We asked at which strain along [100] under uniaxial stress the transverse strain of HfPtS4 (P2/m) reaches 0.26 %, to within 0.02 %, and answered this with PBE+D3(BJ) calculations in VASP. Runs could be performed only at -2, -1, +1 and +2 %.

The first run, at −1 %, gives 0.12 %. At this point the value is too low. It is known that a crystal that is stretched in one direction usually shrinks across it. Following this, we chose −2 %, which gives 0.26 %. This is within the tolerance of the target, and the search ends here.